## Finding the pressure that gives SrTe (rock salt) the wanted band gap

The question here is at which pressure the band gap of SrTe (rock salt) reaches 1.546 eV, within 0.008 eV. I answer it with calculations using PBEsol in Quantum ESPRESSO. The calculations can be set up at 0, 0.5, 1 and 2 GPa, and at no other settings.

I start at 0 GPa, which gives 1.563 eV. The starting point was the extreme setting, and the value it produced was too high. Because no setting lies further out, the remaining candidates are all on one side. Running 0.5 GPa gives 1.525 eV. The available settings do not allow a result within the tolerance of the target. The two neighbours 0 GPa and 0.5 GPa bracket the target of 1.546 eV, but both miss it. The better of them is 0 GPa, with 1.563 eV. Drawing a straight line between their results, the target is reached at about 0.22 GPa.